# ScAlIn4N6 (P3m1): setting the density by varying the pressure

At which pressure does the density of ScAlIn4N6 (P3m1) come to 5.98 g/cm³, within 0.03 g/cm³? This was determined from LDA calculations in CP2K. Runs can only be performed at the following settings: 0, 5, 10, 15 and 20 GPa.

At 15 GPa, a value of 6.52 g/cm³ is obtained. The value so far is too high. Since pressure raises the density, the next run uses 10 GPa, which gives 6.36 g/cm³. A straight line through the last two runs reaches the target at about -1.9 GPa. The nearest available setting is 0 GPa, which gives 6.00 g/cm³. With this, the tolerance is satisfied and the search was stopped.